## On the Debye temperature of crystals of space group R3m and the choice of a crystal with a set value

To find which of 10 crystals of space group R3m reaches a Debye temperature of 265 K to within 9 K, candidates were calculated in turn using PET-MAD-S 1.6 as implemented in UPET. The table below gives the known mean atomic mass of every candidate.

| candidate | mean atomic mass (u) |
|---|---|
| Mg3PbTe2Se2 | 87 |
| Si5Ge5Sn2C2 | 55 |
| Ti2Pt2SiGe | 98 |
| InBBiAs | 102 |
| ZrMoSiC | 57 |
| Al5In2As5P2 | 57 |
| CdPbTeSe | 132 |
| Rb2SI3Br3 | 91 |
| ZrHfN2 | 74 |
| Si6SnPb | 62 |

In earlier results for crystals of space group R3m, the Debye temperature mostly falls as the mean atomic mass rises, and this relation guided which candidate came next.

A calculation for ZrMoSiC, the first candidate, yields 516 K. As the value is above the target, Ti2Pt2SiGe is chosen next for its higher mean atomic mass of 98 u, and it gives 348 K. Since the value exceeds the target, the next candidate is InBBiAs, whose mean atomic mass is higher at 102 u. Its result is 260 K. Its result meets the target of 265 K within the tolerance, which identifies it as the crystal sought.